Searching crystals that contain oxygen for a target longitudinal speed of sound

Which of 9 crystals that contain oxygen has a longitudinal speed of sound of 6.7 km/s, within 0.1 km/s? We calculated the longitudinal speed of sound for one candidate at a time with PBE in VASP. Known values of the mean atomic mass for the candidates are as follows.

```
candidate  structure  mean atomic mass (u)
MgSnO3           R-3                 38.20
BaSn2PbO6     P4/mmm                 67.79
Zr2TiSiO8      I-4m2                 32.20
HfGeO4          Cmmm                 52.52
LaZnSbO       P4/nmm                 85.51
MgZnW2O8          P2                 48.78
Ca6Ge2SO       Fm-3m                 43.38
KLaHf2O6      P4/mmm                 63.10
FeO             R-3m                 35.92
```

For crystals that contain oxygen, earlier results show that a higher mean atomic mass mostly goes with a lower longitudinal speed of sound. The choice of candidate follows this.

We began with Zr2TiSiO8, which gives 8.0 km/s. The value is too high, so the next candidate, HfGeO4, has a higher mean atomic mass (52.52 u). It yields 6.8 km/s. This meets the target of 6.7 km/s, so it is the crystal in question.